Target bulk modulus within crystals that contain cadmium

Which of 15 crystals that contain cadmium has a bulk modulus of 25.8 GPa within 5.0 GPa? Bulk modulus is calculated one candidate at a time with PBEsol in VASP. Each candidate's mean nearest-neighbour distance is already known from earlier calculations:

```
candidate,structure,mean nearest-neighbour distance (Å)
Cd3HgTe3S,Pm,2.6708
ZrCdO3,R3c,2.0899
ZnCd2Te3,I-4m2,2.7274
MgAl4CdO8,F-43m,1.9438
CdTe,P6_422,2.8376
MgZnCdO3,P2_1/m,2.1395
Mg2ZnCdTe4,P-4m2,2.7372
CsCdP,P4/nmm,2.9744
Zn3CdSe4,Cm,2.4662
CdGeAs2,I-42d,2.4945
ZnCd3Te2S2,Cmm2,2.5078
MgZnCd4S6,P3m1,2.4538
MgZnCd2Se4,Amm2,2.5221
Cd3PbSe2S2,I4/mmm,2.7623
CdPd,P4/mmm,2.8091
```

Previous results for crystals that contain cadmium mostly pair a larger mean nearest-neighbour distance with a lower bulk modulus, and candidates are chosen accordingly.

First candidate: ZnCd3Te2S2, 52.7 GPa. The value is above the target, so the next candidate has a larger mean nearest-neighbour distance. This is Cd3HgTe3S (2.6708 Å), which gives 44.1 GPa. The result is too high, which points to a larger mean nearest-neighbour distance. The next candidate is therefore Cd3PbSe2S2, with a mean nearest-neighbour distance of 2.7623 Å, and it gives 69.9 GPa. For Cd3PbSe2S2 the value went the wrong way, so mean nearest-neighbour distance is not the only factor. Continuing. A candidate with a larger mean nearest-neighbour distance should bring the value down. The next one is CsCdP, whose mean nearest-neighbour distance is 2.9744 Å, and it gives 23.0 GPa. This crystal is the one looked for, and the search ends here.